**A target density and where to find it among crystals that contain chlorine**

The task is to find, among 13 crystals that contain chlorine, one with a density of 3.2 g/cm³ (within 0.1 g/cm³). Candidates are calculated one by one using PET-MAD-S 1.6 in UPET. The mean atomic mass of each candidate is known in advance and listed here.

\begin{tabular}{lrr}
\hline
candidate & structure & mean atomic mass (u) \\
\hline
LaCuPCl & R3m & 67.2 \\
InHCl2 & P4/mmm & 46.7 \\
Li2HCl & R-3m & 12.6 \\
Sc2PBrCl2 & P4/mmm & 45.3 \\
KHCl2 & I4/mcm & 27.8 \\
CsCl & zinc blende & 84.2 \\
Li6MgCl8 & Fm-3m & 23.3 \\
CsPbCl2F & Cmmm & 86.0 \\
Rb2BrCl & P4/mmm & 71.6 \\
Ag5PS4Cl2 & Amm2 & 64.1 \\
ZnSiCl6 & P3 & 38.3 \\
Ba2BrClF2 & P2\_1/m & 71.3 \\
LuBi2ClO4 & P4/mmm & 86.5 \\
\hline
\end{tabular}

For crystals that contain chlorine, the mean atomic mass and the density have mostly risen together in earlier results. So we pick candidates with that in mind.

We start with KHCl2 and get 2.0 g/cm³.

The last result sits below the target. Next comes Sc2PBrCl2, with its higher mean atomic mass of 45.3 u, and it gives 3.1 g/cm³.

At 3.1 g/cm³, Sc2PBrCl2 meets the target.